The question is at which biaxial strain in the (001) plane the minimum direct gap of SiGeO4 (P-42_1m) reaches 2.872 eV, within 0.020 eV. We answer it with PBEsol calculations in Quantum ESPRESSO 7.5. The settings we can actually compute are -1, 0, +1 and +2 %, and no others.

Starting from 0 %, we obtain 2.987 eV.

Too high, and with a single point the direction is unclear. A second run at +1 % gives 2.877 eV. That is inside the tolerance. No further runs are needed.